**Setting the film height of NbTe2 (single layer) by variation of biaxial strain in its plane**

A search was made for the biaxial strain in its plane that brought the film height of NbTe2 (single layer) to 3.68 Å, within 0.01 Å, using calculations with PBE in SIESTA. The calculations were restricted to -1.2, 0, +1.2 and +2.4 %, and no other settings were available.

The first run, at 0 %, gave 3.72 Å. The value was above the target. To establish the direction of change, a second run was made at -1.2 %, and it gave 3.76 Å. Drawing a straight line through the two most recent results gave an estimate of about +1.2 %. At +1.2 %, the nearest setting available, the value was 3.69 Å. This value satisfied the tolerance set for the target, and the search finished after three runs in total.